At which pressure does the bulk modulus of BaSnO3 (cubic perovskite) reach 180.2 GPa, within 4.0 GPa? PET-OMAD-S calculations in UPET 0.3.1 are used to find out. Runs are available only at 0, 5, 10 and 20 GPa.

A first calculation at 10 GPa yields 191.8 GPa. The value exceeds the target. With a single point the direction is unknown, so the next run is at 20 GPa, giving 241.9 GPa. The direction was wrong. A run at 5 GPa, on the opposite side, gives 173.3 GPa. Neither 5 GPa nor 10 GPa gives a result within the tolerance, although the target of 180.2 GPa falls between them. These are neighbouring settings, so no other choice remains. The closest result is 173.3 GPa, for 5 GPa, and a straight line between the two points reaches the target at about 6.9 GPa.